Step by step: screening films with (001) faces for their ionisation energy

Using PBE in the unnamed code, we calculate the ionisation energy of one candidate at a time, looking among 13 films with (001) faces for one that gives 4.752 eV within 0.100 eV. From earlier calculations, we already know the mean nearest-neighbour distance of each candidate. They are listed here.

```
candidate    crystal structure    film  mean nearest-neighbour distance (Å)
PdTe2(001)                Pa-3   6.7 Å                                2.717
SiO2(001)             P4_2/mnm   4.0 Å                                1.665
HfTiO4(001)               P2/c   7.7 Å                                1.943
CO2(001)              P4_12_12  16.9 Å                                1.354
MoPbO4(001)             I4_1/a  15.4 Å                                1.916
FeSiO3(001)               C2/c   9.9 Å                                1.701
AgP2(001)               P2_1/c  18.1 Å                                2.290
LiBr(001)            rock salt  16.5 Å                                2.675
TaTeS(001)               F-43m  10.6 Å                                2.549
PbSe(001)            rock salt   6.2 Å                                2.829
MgGeO3(001)               C2/m  22.9 Å                                1.815
MgTe(001)            rock salt   9.0 Å                                2.914
GeSnO4(001)             P2_1/c  10.3 Å                                1.883
```

For films with (001) faces, earlier results suggest that a larger mean nearest-neighbour distance usually goes with a lower ionisation energy. This helps us decide which candidate to try.

Starting with HfTiO4(001), we get an ionisation energy of 6.107 eV.

Too high. The next candidate should have a larger mean nearest-neighbour distance, so we take TaTeS(001), at 2.549 Å, and get 4.704 eV.

This lies within the tolerance, so the search ends with this crystal.